# Finding the pressure at which TiC (rock salt) reaches a set mean nearest-neighbour distance

I want the pressure that brings the mean nearest-neighbour distance of TiC (rock salt) to 2.1397 Å, within 0.0010 Å, and I find it through PBEsol calculations in VASP. In this workflow I am limited to the settings 0, 3, 6 and 12 GPa.

At 0 GPa, the first calculation yields 2.1473 Å. The value so far is too high. Since pressure usually brings the atoms closer together, I moved to 3 GPa, which gave 2.1394 Å.

With that, the target is met and no further runs are needed. By interpolation between runs, the setting for exactly 2.1397 Å is about 2.89 GPa.